## Searching crystals that contain aluminium for a given elastic constant C11

Among 15 crystals that contain aluminium, I looked for one with an elastic constant C11 of 99.80 GPa, give or take 9.00 GPa. Each candidate was calculated separately with PET-OMat-S in UPET.

Earlier calculations give the following volume per atom for the candidates:

```
candidate	volume per atom (Å³)
AlFe6AsN2 (I-42m)	10.7
Al2RhIr (P3m1)	14.7
AlTlSeS (P4/mmm)	23.4
Al2AsP (P-4m2)	22.2
Al5Ga5C6N2 (P3m1)	12.0
CsRbAl2Cl6 (F-43m)	29.3
Al3Ni2Ag (P4/mmm)	13.5
Hf2AlCu (P4/mmm)	17.7
Al2In4Sb3As3 (P3m1)	30.9
AlGaSbAs (P3m1)	26.8
La3MnAl2O9 (P4/mmm)	11.4
Mn6AlAuC2 (P4/mmm)	11.6
Al3Co2Ir (P4/mmm)	12.3
Al3CoCu2 (P4/mmm)	12.7
AlGa2SbN2 (P3m1)	18.0
```

For crystals that contain aluminium, earlier results suggest that those with a larger volume per atom mostly have a lower elastic constant C11. That helps narrow down which candidate to try.

1. Al3CoCu2 comes first, at 157.27 GPa.
2. That's above the target. Next is Hf2AlCu, whose volume per atom is larger at 17.7 Å³, and it gives 152.83 GPa.
3. Too high. Moving to a larger volume per atom, the next candidate is Al2AsP (22.2 Å³), which gives 139.35 GPa.
4. That's too high, so next is a crystal with a larger volume per atom: AlGaSbAs, at 26.8 Å³. It gives 101.50 GPa.

This crystal fits 99.80 GPa, which means the search is over after four runs.